Determination of the pressure at which SiS2 (Ibam) attains a specified static permittivity

At which pressure does the static permittivity of SiS2 (Ibam) come to 6.46, to within 0.10? This is answered here by PBE+D3(BJ) calculations using VASP. Calculations are available only at the settings 0, 2, 4 and 8 GPa.

The first run, at 2 GPa, gives 6.25. The value is below the target, and the direction of change is not yet known, so 0 GPa is tried next. It gives 5.51. Since the last step increased the distance to the target, the search is turned to 4 GPa, where 6.81 is obtained. Between the neighbouring settings 2 GPa and 4 GPa no further setting is available, and the target of 6.46 falls between their results. Neither result is within the tolerance. The best approximation is 6.25, obtained at 2 GPa. By interpolation along a straight line, the target would be reached at about 2.8 GPa.

The following table lists every run mentioned in the preceding text, in the sequence in which the runs were made.

| pressure (GPa) | static relative permittivity |
|---|---|
| 2 | 6.25 |
| 0 | 5.51 |
| 4 | 6.81 |